Calculations with SevenNet-0 in SevenNet 0.13.0 were used to determine the biaxial strain in the (0001) plane at which Sc2GaInO6 (P-3m1) attains a volume per atom of 12.95 Å³, within 0.03 Å³. Within this study, runs can be made at -2, -1, 0, +1 and +2 % and at no other setting.

At +1 %, the initial calculation yields 12.79 Å³.

At this stage the result was too low. It is known that stretching a crystal usually gives it more volume, so +2 % was chosen next, giving 12.95 Å³.

This lies within the tolerance, and the search for 12.95 Å³ ended after two runs.